The candidates are 10 crystals that contain selenium, and the target is a density of 6.316 g/cm³, within 0.200 g/cm³. Calculations with PBEsol in the unnamed code treat them one at a time.

Each candidate comes with a known mean atomic mass, listed here.

```
candidate     structure  mean atomic mass (u)
MnPt2Se3          P-3m1                113.67
NiSe          rock salt                 68.83
Pb6Te4SeS          Cmmm                155.39
Mg6Se5S              R3                 47.73
CrReSe6            P4/m                 89.00
CuAg2Se3C3N3         Cm                 49.52
RuTeSe            P2_13                102.55
Zn5TeSe4          I-4m2                 77.04
Hg6Se5S              R3                135.87
Zn8Se3S5           P3m1                 57.52
```

Earlier results for crystals that contain selenium show that those with a higher mean atomic mass mostly have a higher density, and this guides the choice of candidates. Calculation starts with MnPt2Se3, whose density comes out at 9.893 g/cm³. With the result above the target, the search moves to a lower mean atomic mass and takes Zn8Se3S5 (57.52 u), which gives 4.690 g/cm³. A linear estimate from the last two results places the target near a mean atomic mass of 75.07 u. The closest remaining candidate is Zn5TeSe4 (77.04 u), which yields 5.465 g/cm³. Following a straight line through the two latest results, the target lies at a mean atomic mass near 98.47 u, so RuTeSe (102.55 u), the nearest remaining candidate, is tried and gives 8.773 g/cm³. The last two results, taken along a straight line, suggest a mean atomic mass of roughly 83.60 u. Among the candidates left, CrReSe6 with 89.00 u is the closest match and gives 6.427 g/cm³. This crystal meets the target of 6.316 g/cm³, so the search ends after five runs.